We want the pressure at which CsPbI3 (cubic perovskite) has a band gap of 1.1 eV, to within 0.1 eV, and we find it with PBE+D3(BJ) calculations in CP2K. Runs are possible at 0, 1, 2 and 4 GPa, and at no other settings.

A first calculation at 1 GPa yields 0.9 eV. Since the result falls short and one run says nothing about the direction, we try 0 GPa, which gives 1.1 eV. This meets the target of 1.1 eV within the tolerance, so no further runs are needed. In all, the search took two runs.